## Finding the strain along [100] under uniaxial stress that sets the effective hole mass of AlB7N8 (Cmm2)

Here the strain along [100] under uniaxial stress is varied until the effective hole mass of AlB7N8 (Cmm2) lies within 0.002 mₑ of 1.263 mₑ. Every run uses PBE+D3(BJ) and the program VASP. We are restricted to the settings -1.5, -1, -0.5 and 0 %, since runs are possible at these and at no others.

Starting at 0 %, the result is 1.691 mₑ. The opening run, at an extreme setting, gave too high a value. That leaves settings on a single side. Next is −0.5 %, with a result of 1.293 mₑ. The direction was correct but the distance too small, so −1 % comes next, giving 1.267 mₑ.

Not far enough yet, although the direction is right. A run further on, at −1.5 %, returns 1.262 mₑ. We are within the tolerance, so the search is complete. If we interpolate between the calculated points, exactly 1.263 mₑ corresponds to about −1.400 %.